## Screening crystals that contain boron for a given degree of spin polarisation near the Fermi level

The aim is to find, among 14 crystals that contain boron, one with a degree of spin polarisation near the Fermi level of 100 % to within 3 %. Each candidate is calculated in turn with r2SCAN in VASP.

Below is the mean nearest-neighbour distance of each candidate, as obtained in earlier calculations.

```
candidate         mean nearest-neighbour distance (Å)
Mn4AlInB4 (Cmmm)                                2.063
FeCo2NiB4 (Pm)                                  1.951
CeB6 (Pm-3m)                                    1.837
AlInFe4B4 (Cmmm)                                2.021
FeCo2NiB4 (Amm2)                                1.945
TiBO3 (R-3c)                                    1.518
MnB2 (P6/mmm)                                   1.924
EuB6 (Pm-3m)                                    1.869
GdRh3B (Pm-3m)                                  2.273
Fe2B (I4/mcm)                                   2.154
Fe2MoB4 (Immm)                                  1.950
PrB6 (Pm-3m)                                    1.858
FeB (Cmcm)                                      1.963
Fe3CoB4 (Pm)                                    1.954
```

In earlier results for crystals that contain boron, the mean nearest-neighbour distance and the degree of spin polarisation near the Fermi level mostly moved in opposite directions, with a larger mean nearest-neighbour distance matching a lower degree of spin polarisation near the Fermi level. This informs which candidate comes next.

The first result, for FeB, is 49 %. Since the value is below the target, we turn to CeB6, with a smaller mean nearest-neighbour distance of 1.837 Å. It returns 77 %. Too low. The next choice is TiBO3, whose mean nearest-neighbour distance of 1.518 Å is smaller, and its result is 100 %. The result is close enough to 100 %, and this crystal completes the search.